I want the density of Ni2SbAs (P-6m2) to come to 8.32 g/cm³, within 0.02 g/cm³, and I search for the pressure that achieves this with MACE-MPA-0 calculations in MACE. Runs are available at 0, 2, 4 and 8 GPa and at no other setting.

The first calculation is at 2 GPa. It gives 8.20 g/cm³. The current result is too low. I use the fact that pressure raises the density to choose the side, and run 8 GPa. The result is 8.55 g/cm³. I fit a straight line to the last two runs and read off about 4.1 GPa. The run at 4 GPa, the nearest available setting, gives 8.33 g/cm³. The result lies within the tolerance, so I am done after three runs.